Selecting a crystal with a target band gap from crystals of space group R3m

From 13 crystals of space group R3m, a crystal with a band gap of 0.88 eV, within 0.06 eV, was sought. Each candidate was calculated individually with WC in GPAW 26.7.0. The geometries used here were taken from earlier relaxations with PBEsol. The mean atomic mass was already known for every candidate and is listed below.

```
candidate,mean atomic mass (u)
MgCdSe2,73.66
Cd2SeS,83.96
NaAsTeSe,76.12
Ti2GeSnO8,34.59
Ga2BiSb,117.55
CoO,37.47
ScFeSb2O6,44.03
MnCdS2,57.87
MgZnO2,30.42
InSbSe3,94.70
Al2BiSb,96.18
In2BiSb,140.09
LaScCO,52.97
```

The choice was guided by earlier results for crystals of space group R3m, in which a higher mean atomic mass mostly went with a smaller band gap. Starting with Al2BiSb, we obtained 0.46 eV. The next candidate, Cd2SeS, was chosen for its lower mean atomic mass of 83.96 u, because the previous value was too low. It gave 0.56 eV. Fitting a straight line to the last two points gave a mean atomic mass of roughly 44.86 u for the target. The candidate nearest to this, ScFeSb2O6 (44.03 u), gave 0.85 eV. This matched the target of 0.88 eV within the tolerance, so this crystal was the one being looked for.